Problem: find the biaxial strain in the (001) plane for which the calculated strain normal to the plane of SrTiZnNi2 (Amm2) lies within 0.2 % of −1.1 %. Method: r2SCAN, in VASP. Only the following settings are available for runs: -2, -1, +1 and +2 %.

We begin at −1 % and obtain 1.0 %.

The value so far is too high. Since a crystal that is stretched in a plane usually gets thinner across it, the next setting should be +1 %. The run at +1 % gives −1.0 %.

Since this is within the tolerance, the search is finished after two runs.